Choosing the biaxial strain in the (0001) plane for a wanted in-plane stress of Li2TaNbO6 (R3)

Question: at which biaxial strain in the (0001) plane does the in-plane stress of Li2TaNbO6 (R3) reach 4.93 GPa, within 0.50 GPa? Calculations with PET-OMAD-S in UPET 0.3.1 answer it. Calculations can be done at -2.4, -1.2, +1.2 and +2.4 % and at no other settings.

The first run, at +1.2 %, gives 2.49 GPa.

The current result is too low. This points to +2.4 %, because more stretching needs more tensile stress, and the run at +2.4 % gives 4.63 GPa. The target, 4.93 GPa, is reached within tolerance, so the search ends here after two runs.